## Matching a wanted effective hole mass within a set of crystals that contain cadmium

The target is an effective hole mass of 0.19 mₑ, within 0.03 mₑ. There are 8 crystals that contain cadmium to choose from. Each is calculated in turn with MS2 in VASP 6.6.1. All structures come from an earlier relaxation with r2SCAN. The table below shows the band gap for each candidate. The values come from earlier calculations.

| candidate | structure | band gap (eV) |
|---|---|---|
| Cd6Te4SeS | C222 | 0.82 |
| Cd12TeSeS10 | P1 | 1.09 |
| K4CdP2 | R-3m | 1.16 |
| MgCd6Te6Se | Cm | 1.09 |
| Cd6HgTe6Se | Cm | 0.59 |
| ZnCd6Te6Se | Cm | 0.91 |
| Cd6SeS5 | Cm | 1.34 |
| Mg5Cd2Se7 | Immm | 0.69 |

Among crystals that contain cadmium, a larger band gap mostly goes with a larger effective hole mass. This follows from earlier results and guides the search.

The search begins with Cd12TeSeS10. Its effective hole mass is 0.40 mₑ.

The value exceeds the target. ZnCd6Te6Se, whose band gap is smaller at 0.91 eV, is calculated next. It gives 0.19 mₑ.

This is the crystal we were looking for. No more candidates are needed.